The aim is the biaxial strain in the (0001) plane that brings the volume per atom of ZnSiO3 (R32) to 9.09 Å³ within 0.02 Å³. The calculations use SevenNet-l3i5 in SevenNet. Calculations are available only at -1, 0, +1 and +2 %.

The first run, at 0 %, gives 9.22 Å³. The value so far is too high. Since stretching a crystal usually gives it more volume, the next run used -1 %, which gave 9.08 Å³. The target of 9.09 Å³ is thus met within the tolerance, and the search stops here. By interpolating between the runs, we estimate that exactly 9.09 Å³ corresponds to about -0.93 %.